### Worked example: tuning the lattice parameter a of SiGe (P-6m2) through the share of Ge replaced by P

Using VASP 6.6.1 and r2SCAN, we search for the share of Ge replaced by P at which SiGe (P-6m2) reaches a lattice parameter a of 3.9007 Å within 0.0020 Å. Calculations are available only at the following settings: 0, 4.17, 6.25 and 12.5 %.

Starting at 0 %, the calculation yields 3.9059 Å.

Here the first result is too high, and it came from an extreme setting. That leaves settings on one side only. Taking 4.17 % next, we obtain 3.8976 Å. Since 0 % and 4.17 % are neighbours and their results straddle 3.9007 Å without either falling within the tolerance, no available setting fits. The best we can do is 4.17 %, at 3.8976 Å. Drawing a straight line between the two results, the target is reached at about 2.6 %.